We want the biaxial strain in the (001) plane that brings the mean nearest-neighbour distance of Pt2Si (I4/mmm) to 2.4572 Å, to within 0.0005 Å. Calculations with LDA in VASP are used to find it. In this workflow the setting can take the values -1, -0.5, 0, +0.5 and +1 % and nothing in between.

At 0 %, the first calculation gives 2.4551 Å. The next run uses +1 %. It was chosen because the value so far is too low and because stretching a crystal usually moves its atoms apart. The result is 2.4599 Å.

A straight line through the last two runs reaches the target at about +0.44 %. The nearest setting available is +0.5 %, which gives 2.4575 Å. With that, the target is reached within the tolerance and the workflow stops.